Runs with r2SCAN in the unnamed plane-wave code determine the pressure at which KCdF3 (cubic perovskite) has a minimum direct gap of 6.6 eV, within 0.1 eV. Runs are possible at 0, 3, 6 and 12 GPa only.

At 0 GPa, the first calculation gives 5.7 eV. The opening run takes the outermost setting and falls short of the target. No setting lies further out, so the next candidate is 6 GPa. It gives 6.2 eV.

A linear estimate from the last two runs puts the target near 10.8 GPa. The run at 12 GPa, the closest setting available, gives 6.6 eV. This meets the target of 6.6 eV within the tolerance, so no further run follows.

For reference, the table lists each run in the order in which it was performed.

```
pressure (GPa)  minimum direct gap (eV)
0                                   5.7
6                                   6.2
12                                  6.6
```